**On the biaxial strain in the (111) plane required for a given density of AlP (zinc blende)**

At which biaxial strain in the (111) plane does the density of AlP (zinc blende) come to 2.32 g/cm³, within 0.01 g/cm³? Calculations with PBEsol, carried out in VASP, are used to answer this. Only the settings 0, +1, +2 and +3 % are available for the runs.

A first run is made at 0 %. It gives 2.35 g/cm³. With the value too high, the choice of the next setting follows from physics: stretching a crystal usually lowers its density. The run at +1 % gives 2.32 g/cm³. The result agrees with the target of 2.32 g/cm³ within the tolerance, so the search is complete after two runs.